Screening cadmium-doped crystals for a chosen change in volume per atom

Which of 12 cadmium-doped crystals has a change in volume per atom of 1.733 %, within 0.200 %? The change in volume per atom is calculated with PBEsol in VASP 6.6.1, one candidate at a time. Known values of distance to the site's neighbours from earlier calculations:

| candidate | crystal structure | defect | mean distance to neighbours (Å) |
|---|---|---|---|
| Ga2InSb2As | I-4m2 | Cd-doped, cell of 30 atoms | 2.731 |
| LiH2N | I-4 | Cd-doped, cell of 32 atoms | 2.299 |
| MgZnGeSnO6 | R3 | Cd-doped, cell of 40 atoms | 2.261 |
| MgZn2O3 | Cm | Cd-doped, cell of 36 atoms | 2.169 |
| Ga5As3P2 | R3m | Cd-doped, cell of 30 atoms | 2.531 |
| NiO | R-3m | Cd-doped, cell of 28 atoms | 2.245 |
| Na4MgAu | I422 | Cd-doped, cell of 24 atoms | 2.768 |
| ScInN2 | P3m1 | Cd-doped, −1% biaxial strain in the (0001) plane, cell of 36 atoms | 2.235 |
| AlMoB | Cmcm | Cd-doped, cell of 30 atoms | 2.475 |
| MnCuSb | I-4m2 | Cd-doped, cell of 24 atoms | 2.605 |
| Al2CuAu | P2_1/m | Cd-doped, cell of 32 atoms | 2.832 |
| Ga4PN3 | P3m1 | Cd-doped, cell of 32 atoms | 2.196 |

In earlier results for cadmium-doped crystals, distance to the site's neighbours and change in volume per atom mostly move in opposite directions, a larger distance to the site's neighbours coming with lower values of change in volume per atom. The next candidate is chosen accordingly.

First comes Cd-doped Ga2InSb2As, which gives -0.966 %.

That is too low, so a crystal with a smaller distance to the site's neighbours comes next: Cd-doped MnCuSb, with 2.605 Å. It gives -0.688 %.

Too low. Moving to a smaller distance to the site's neighbours, the next candidate is Cd-doped AlMoB (2.475 Å), which yields 1.567 %.

That meets the target of 1.733 %, and the search stops after three runs.